# Matching a set change in volume per atom within a group of germanium-doped crystals that contain silicon

Search over 9 germanium-doped crystals that contain silicon for a change in volume per atom of 0.22 % within 0.03 %. Method: PBEsol in VASP, one candidate per run. Earlier calculations give the distance to the site's neighbours of each candidate:

```
candidate  crystal structure                                                                defect  mean distance to neighbours (Å)
LaCuSi              P6_3/mmc                                            Ge-doped, cell of 24 atoms                             2.47
SrAuSi3                 I4mm                                            Ge-doped, cell of 25 atoms                             2.59
Sc2AlSi2              P4/mbm                                            Ge-doped, cell of 30 atoms                             2.64
W2MoSi6                 Fmmm                                            Ge-doped, cell of 27 atoms                             2.64
MnCo2Si              Heusler                                            Ge-doped, cell of 32 atoms                             2.44
Fe3Si                  Fm-3m                                            Ge-doped, cell of 32 atoms                             2.43
CaIn2Si2                Cmm2                                            Ge-doped, cell of 30 atoms                             2.78
ZnSiN2                   R3m  Ge-doped, −1.2% biaxial strain in the (0001) plane, cell of 28 atoms                             2.22
Si5PbC6                   Cm                                            Ge-doped, cell of 24 atoms                             2.01
```

For germanium-doped crystals that contain silicon, earlier results link a larger distance to the site's neighbours mostly to a smaller change in volume per atom. The next candidate is picked accordingly. Start with Ge-doped SrAuSi3: 0.87 %. Too high. Next is Ge-doped CaIn2Si2, whose distance to the site's neighbours is larger (2.78 Å). Result: 0.24 %. The result meets 0.22 % within the tolerance, and this crystal is the one looked for.